## The electron affinity of films that contain aluminium and a search for a target value

We have 12 films that contain aluminium to choose from. We want one with an electron affinity of 4.452 eV, give or take 0.040 eV. Each candidate is calculated in turn with HSEsol in VASP. The crystal structures were relaxed beforehand with a different method, PBE. Earlier calculations give the band gap of each candidate. Here they are.

```
candidate          crystal structure    film  band gap (eV)
Al2PN(11-20)                    P3m1   5.2 Å            2.2
Al3InSb2P2(010)                   Cm   8.4 Å            1.7
AlAs(110)                zinc blende  10.1 Å            1.4
Al5As3P2(11-20)                  R3m   8.0 Å            1.9
AlGaSbAs(11-20)                 P3m1   8.4 Å            1.6
Al5SbAs3P(010)                  Imm2   4.1 Å            2.1
YScAlInN4(010)                    Cm   8.8 Å            2.2
AlGaPN(11-20)                    R3m   5.3 Å            1.6
AlIn2As3(11-20)                 P3m1   6.4 Å            1.0
AlGa2Sb2As(11-20)               P3m1   8.6 Å            1.4
Al2O3(10-11)                    R-3c   4.0 Å            5.0
Al5AsP4(11-20)                   R3m   7.9 Å            2.0
```

Among films that contain aluminium, a larger band gap mostly goes with a smaller electron affinity, according to earlier results. That helps us pick the next candidate.

1. We begin with AlGaPN(11-20) and get 4.377 eV.
2. Too low. The next candidate should have a smaller band gap. We choose AlAs(110), whose band gap is 1.4 eV, and get 4.446 eV.

This is the crystal we were looking for.